## On the choice of pressure for a given lattice parameter b of TaSe5 (Cmcm)

At what pressure does TaSe5 (Cmcm) attain a lattice parameter b of 12.38 Å, to within 0.05 Å? Calculations with r2SCAN+D3(BJ) in the unnamed plane-wave code are used to answer this. Within this study, a crystal can be evaluated at 0, 1.5, 3 and 4.5 GPa only.

The initial setting is 0 GPa. This gives 13.45 Å. The result up to this point is too high. Given that pressure usually shortens the lattice parameters, the setting 3 GPa is examined next. It gives 12.82 Å. A linear estimate from the last two runs places the target near 5.1 GPa. The closest setting available is 4.5 GPa, which yields 12.39 Å. This agrees with the target of 12.38 Å within the tolerance, and the search ends after three runs.